At which biaxial strain in the (0001) plane does the density of CsTaS3 (P6_3mc) come to 4.372 g/cm³, within 0.020 g/cm³? We answer this with calculations using PET-OMat-S in UPET 0.3.1. The setup permits runs at -2, -1, 0, +1 and +2 %. No intermediate or further settings enter the calculation.

At 0 %, the first calculation yields 4.531 g/cm³.
So far the value is too high. We know that stretching a crystal usually lowers its density. The next run therefore uses +1 % and returns 4.443 g/cm³.
Drawing a straight line through the last two results, we expect the target at about +1.8 %. The run at +2 %, the nearest setting, yields 4.360 g/cm³.
The value falls within the tolerance. We stop the search.